**Finding the pressure that gives Y3GaN4 (P3m1) a chosen lattice parameter c**

At what pressure does the lattice parameter c of Y3GaN4 (P3m1) reach 9.31 Å, to within 0.07 Å? We answer this with calculations using PBE in SIESTA. Calculations are possible at 0, 4, 8 and 16 GPa, but not at any setting in between.

We start at 0 GPa, which gives 10.75 Å. Our value is too high. It is known that pressure usually shortens the lattice parameters, so the search continues with 4 GPa. This gives 10.15 Å. A straight line through the last two runs reaches the target at about 9.6 GPa. The nearest available setting is 8 GPa, which gives 9.69 Å. We are getting closer but have not yet reached the target. A run further on, at 16 GPa, gives 9.29 Å. This meets the target: at 16 GPa, the result is 9.29 Å. The search took four runs.

For reference, all of the runs are collected in the following table in the order they were made.

\begin{tabular}{lr}
\hline
pressure (GPa) & c (Å) \\
\hline
0 & 10.75 \\
4 & 10.15 \\
8 & 9.69 \\
16 & 9.29 \\
\hline
\end{tabular}